For TiNb3N4 (Pm-3m) I look for the pressure that brings the density to 7.92 g/cm³, give or take 0.02 g/cm³, using MACE-MPA-0 in MACE 0.3.16. The settings available to me are 0, 5, 10, 15 and 20 GPa, and no others.

First run at 0 GPa: 7.45 g/cm³. The last result is too low, and pressure raises the density. I therefore chose 10 GPa as the next setting. Result: 7.68 g/cm³. Drawing a straight line through the last two results, I expect the target near 20.4 GPa. I run the closest setting, 20 GPa, and get 7.92 g/cm³. Done: 20 GPa gives 7.92 g/cm³, close enough to 7.92 g/cm³. Total: three runs.